The target is a volume per atom of 19.28 Å³ for GaP (zinc blende), with a tolerance of 0.08 Å³. The setting varied is the pressure. Each run uses PBEsol in VASP 6.6.1. Calculations are available only at 0, 2, 4 and 8 GPa.

The search starts at 0 GPa. The result is 20.07 Å³. A result that is too high calls for a change of setting. The change is chosen because pressure lowers the volume per atom. 2 GPa is taken next. It yields 19.63 Å³. A straight line through the last two runs reaches the target at about 3.6 GPa. The nearest available setting is 4 GPa. It gives 19.23 Å³. The target of 19.28 Å³ is reached within the tolerance. The search ends after three runs.